Finding the biaxial strain in the (010) plane that gives Si5Ge6Sn (C2) a chosen volume per atom

Which biaxial strain in the (010) plane gives Si5Ge6Sn (C2) a volume per atom of 21.94 Å³ within 0.05 Å³? Runs with PET-MAD-S 1.6 in UPET answer this. Runs are possible only at -2, -1, 0, +1 and +2 %.

Run 1 at +1 %: 22.71 Å³.

-1 % comes next, because the value is too high and stretching a crystal usually gives it more volume. It yields 22.22 Å³.

By a straight line through the last two runs, the target lies at about -2.1 %. Run at -2 %, the nearest available: 21.97 Å³.

The search is complete after three runs, as this result lies within tolerance.